### Adjusting the thickness of a hydrogen-capped film with (11-20) faces to obtain a target electron affinity for SiC (wurtzite)

To locate the thickness of a hydrogen-capped film with (11-20) faces giving an electron affinity of 2.308 eV (within 0.020 eV) for SiC (wurtzite), a series of WC calculations was run in SIESTA. The geometries used here were taken from earlier relaxations with PBE. The grid of settings comprised 4.6, 6.2, 7.7 and 9.3 Å only.

The search began at 6.2 Å, where the value was 1.955 eV. As the first result lay below the target and its dependence on the setting was not yet known, the next run was made at 4.6 Å. This gave 1.895 eV. As the last step had increased the distance to the target, the next run was made at 9.3 Å instead, with the result 2.322 eV. This was within the tolerance, and the search ended.